# Screening of crystals of space group I2_12_12_1 for a target lattice parameter b

Calculations with PBE in the unnamed plane-wave code were performed for one candidate at a time, to identify which of 11 crystals of space group I2_12_12_1 has a lattice parameter b of 6.12 Å within 0.02 Å. The mean atomic mass of each candidate, known beforehand, is listed below.

| candidate | mean atomic mass (u) |
|---|---|
| ZnPbSbP | 106 |
| GaInAsP | 73 |
| CoNi5CuPt | 76 |
| AlGaAsP | 51 |
| V2CoNiSiGe | 53 |
| Si3Ge4Sn | 62 |
| LiGaAsCl | 47 |
| CdSnAsP | 84 |
| InCuPI | 84 |
| AlGaSbAs | 73 |
| GaAuAsCl | 94 |

Among crystals of space group I2_12_12_1, a higher mean atomic mass has mostly gone with a larger lattice parameter b in earlier results, and the selection was made accordingly. The search starts with AlGaSbAs, which gives 5.99 Å. This is below the target, so a crystal with a higher mean atomic mass was chosen next: CdSnAsP, whose mean atomic mass is 84 u. It gives 6.12 Å. This crystal is the one sought, and the search ends after two runs.